# Finding a chosen formation energy among crystals of space group Cmm2

Question: which of 9 crystals of space group Cmm2 has a formation energy of -2.2807 eV/atom, within 0.0900 eV/atom? The formation energy is calculated for one candidate at a time, with PBEsol in Quantum ESPRESSO.

The table below gives the mean nearest-neighbour distance of the candidates as found in earlier calculations.

| candidate | mean nearest-neighbour distance (Å) |
|---|---|
| TiSiSn2O8 | 1.8847 |
| VCu3Se2S2 | 2.2578 |
| AlGa3As2N2 | 2.1002 |
| TaAgW2 | 2.7200 |
| Hf2TiNbO8 | 2.0072 |
| AlGa3Sb2N2 | 2.1304 |
| Ga3In5N8 | 2.0445 |
| TaWMo2 | 2.7053 |
| AlGa3P2N2 | 2.0700 |

Guide for the choice: in earlier results for crystals of space group Cmm2, mean nearest-neighbour distance and formation energy mostly rise together.

For TaWMo2, taken first, the formation energy is -0.0680 eV/atom. To bring the value down, AlGa3Sb2N2 is chosen (mean nearest-neighbour distance 2.1304 Å, smaller). Result: -0.0564 eV/atom. AlGa3Sb2N2 does not fit the trend and moves the value away from the target. The mean nearest-neighbour distance cannot be the whole story. Since the value is too high, a crystal with a smaller mean nearest-neighbour distance is chosen next. This is TiSiSn2O8, with 1.8847 Å, and it gives -2.2944 eV/atom. Close enough to -2.2807 eV/atom, so this crystal is the answer. Stopped after three runs.